**Crystals of space group P3m1: locating a crystal with a chosen minimum direct gap**

We look among 12 crystals of space group P3m1 for one with a minimum direct gap of 3.73 eV, within 0.10 eV. The minimum direct gap is calculated for one candidate at a time, with GLLB-SC in GPAW 26.7.0. All geometries had been optimized with r2SCAN before this work.

We already know the mean atomic mass of all candidates. The table shows it.

```
candidate    mean atomic mass (u)
AlInAs2                     72.91
MgSnPbS3                    74.40
ScGaN2                      35.67
Mg3CdTeS3                   51.14
Si7GeC8                     22.83
MgZn2Se3                    65.33
MgCd3Te2Se2                 96.83
GeSn2Te2Se                 107.37
ZnCd2TeSe2                  95.96
ScAl3N4                     22.74
AlInP2                      50.94
AlGa3P4                     45.01
```

This trend holds for crystals of space group P3m1 in earlier results: a higher mean atomic mass mostly means a smaller minimum direct gap. It guides the next choice. We start with ZnCd2TeSe2. It gives 1.23 eV. Below the target, the search moves to a lower mean atomic mass and takes AlGa3P4 (45.01 u). This gives 2.49 eV. Since the value is too low, we try ScAl3N4. Its mean atomic mass of 22.74 u is lower. The result is 5.31 eV. Linear estimate: a mean atomic mass of about 35.22 u. Nearest remaining candidate: ScGaN2, at 35.67 u. Result: 3.78 eV. The tolerance is met. The search is complete after four runs.